The biaxial strain in its plane is sought at which the film height of MoTeS (single layer) reaches 3.396 Å, within 0.006 Å. This is answered by calculations with LDA in CP2K. Runs are possible only at -1.5, 0, +1.5 and +3 %.

The first run is made at 0 %. It gives 3.361 Å. This is too low. From one run, the direction is not known. So a second run is made at -1.5 %. It gives 3.400 Å. This lies within the tolerance of the target. The search is finished after two runs.